### Exercise: screening crystals that contain indium by maximum zone-centre phonon frequency without LO shift

Which of 13 crystals that contain indium has a maximum zone-centre phonon frequency without LO shift of 265.6 cm⁻¹, within 20.0 cm⁻¹? The maximum zone-centre phonon frequency without LO shift is calculated with LDA in CP2K 2026.2, one candidate at a time. We start from known values. The bulk modulus of each candidate has been calculated before, and the table shows the results.

| candidate | structure | bulk modulus (GPa) |
|---|---|---|
| Ga2InSb3 | P3m1 | 51.7 |
| In2CuBiSe2 | I-4m2 | 54.9 |
| AlGaInP3 | P3m1 | 81.8 |
| Al2InSb3 | P3m1 | 52.9 |
| ScInN2 | P-4m2 | 150.3 |
| GaInSb2 | P-4m2 | 50.4 |
| GaInSe2 | R3m | 30.2 |
| AlGaIn2Sb4 | P-4m2 | 51.2 |
| ScInN2 | P4/mmm | 207.8 |
| In4Sb3P | P-43m | 51.1 |
| InBiSb2Te6 | R3m | 41.4 |
| GaIn2Sb3 | I-4m2 | 48.9 |
| Ga3InAsN3 | Cm | 130.3 |

We can be guided by a trend seen before in crystals that contain indium: those with a higher bulk modulus mostly have a higher maximum zone-centre phonon frequency without LO shift.

1. The first candidate is Al2InSb3, and its maximum zone-centre phonon frequency without LO shift comes out as 325.3 cm⁻¹.
2. We are above the target, so we move to GaInSe2, with a lower bulk modulus of 30.2 GPa. Its result is 270.8 cm⁻¹.

This is the crystal we were looking for, so the search ends after two runs.